# Finding a crystal with a target maximum zone-centre phonon frequency without LO shift among crystals that contain aluminium

Which of 13 crystals that contain aluminium has a maximum zone-centre phonon frequency without LO shift of 3082.8 cm⁻¹, within 20.0 cm⁻¹? We calculate the maximum zone-centre phonon frequency without LO shift of one candidate at a time with PBE+D3(BJ) in VASP.

Earlier work has calculated the mean nearest-neighbour distance for all candidates. The table lists them.

| candidate | structure | mean nearest-neighbour distance (Å) |
|---|---|---|
| Al2PBrCl2 | P2/m | 2.26 |
| AlCuF4 | Cmmm | 1.88 |
| AlPS4 | P-42c | 2.10 |
| LaAlTe3 | P3m1 | 2.81 |
| AlHO2 | Cmc2_1 | 1.45 |
| Al4TeSeS2 | P3m1 | 2.44 |
| AlGaTeSe2 | R3m | 2.62 |
| LiAlBr4 | Cmmm | 2.51 |
| LiAlBr4 | P-4m2 | 2.49 |
| AlCuO2 | P4/mmm | 1.96 |
| AlInSe3 | Cm | 2.53 |
| AlAs | NiAs type | 2.61 |
| LaAlO3 | P3m1 | 2.05 |

Earlier results for crystals that contain aluminium show that those with a larger mean nearest-neighbour distance mostly have a lower maximum zone-centre phonon frequency without LO shift. This trend guides the choice of candidates. First up is Al4TeSeS2, yielding 467.6 cm⁻¹. That is too low, so we pick a crystal with a smaller mean nearest-neighbour distance: AlHO2, with 1.45 Å. It gives 3073.3 cm⁻¹. This crystal fits the target, and the search finishes after two runs.